The task is to find the biaxial strain in the (010) plane at which Sb4Te5Se (Cm) has an in-plane stress of −0.28 GPa, within 0.05 GPa. The calculations are carried out with r2SCAN+D3(BJ) in VASP. Calculations can only be run at the following settings: -1, -0.5, +0.5 and +1 %.

A first run at −1 % yields −0.57 GPa. At this stage the value is too low. We know that more stretching needs more tensile stress, so we move to +0.5 % and obtain 0.27 GPa. From a straight line through the two most recent points, the target lies near −0.48 %. At −0.5 %, the nearest available setting, the result is −0.28 GPa. That is within the tolerance, so the search finishes after three runs.